Finding the biaxial strain in the (11-20) plane that gives Zr10Al6O (P-31m) a chosen density

For Zr10Al6O (P-31m), the question is at which biaxial strain in the (11-20) plane the density reaches 5.576 g/cm³, within 0.020 g/cm³. Calculations with PET-MAD-S 1.6 in UPET 0.3.1 answer it one run at a time. Only the following settings can be computed: -3.6, -2.4, -1.2 and 0 %.

Starting at 0 %, the calculation returns 5.461 g/cm³. The value so far is too low. Since stretching a crystal usually lowers its density, the next setting to try is −1.2 %, on the side this points to. It gives 5.546 g/cm³. Still short of the target, we push on to −2.4 %. The run there yields 5.629 g/cm³. Here the search comes up empty. The results for −2.4 % and −1.2 % lie on either side of 5.576 g/cm³, and there is no setting between them to try. Neither is within the tolerance, though −1.2 % is the closer one, with 5.546 g/cm³. Joining the two results with a straight line gives an estimate of about −1.6 %.